### Which biaxial strain in the (001) plane gives GaAs (zinc blende) the volume per atom we want

The task is to find the biaxial strain in the (001) plane at which GaAs (zinc blende) has a volume per atom of 23.102 Å³, within 0.050 Å³. I use PBEsol calculations in Quantum ESPRESSO for it. Keep in mind that the setup allows 0, +1.5, +3 and +4.5 % and nothing else.

At 0 %, the first run comes out at 22.715 Å³. At this point the result is too low, and stretching a crystal usually gives it more volume. That points to +1.5 %, and the run there gives 23.069 Å³. It falls within the tolerance, which ends the search after two runs.